For Hf2P (P-62m), we vary the biaxial strain in the (0001) plane and calculate the volume per atom with r2SCAN in VASP 6.6.1 until it meets 17.11 Å³, within 0.05 Å³. The search is limited to the settings -3, -1.5, 0, +1.5 and +3 %.

At 0 %, the first calculation yields 17.70 Å³. The current result is too high, and stretching a crystal usually gives it more volume. The next run therefore uses -3 % and yields 17.08 Å³. This lies within the tolerance of the target, so the search ends here. Interpolated between the runs, exactly 17.11 Å³ lies at roughly -2.85 %.